Calculations with r2SCAN in VASP are used to identify the biaxial strain in the (0001) plane that brings the density of Si (P6_3/mmc) to 2.407 g/cm³, within 0.004 g/cm³. Results can be obtained at -2.25, -1.5, -0.75 and 0 %, and at no other settings.

The first run, at 0 %, gives 2.319 g/cm³. The result so far is too low. The relation that stretching a crystal usually lowers its density determines the side on which the search continues, and the calculation at −0.75 % yields 2.348 g/cm³. A linear estimate based on the last two results places the target near −2.28 %. The run is therefore made at −2.25 %, the closest available setting, and yields 2.408 g/cm³. This agrees with the target within the tolerance, so no further calculation is required.

All of the runs are collected below, in the sequence in which they were made.

\begin{tabular}{lr}
\hline
strain (\%) & density (g/cm³) \\
\hline
0 & 2.319 \\
-0.75 & 2.348 \\
-2.25 & 2.408 \\
\hline
\end{tabular}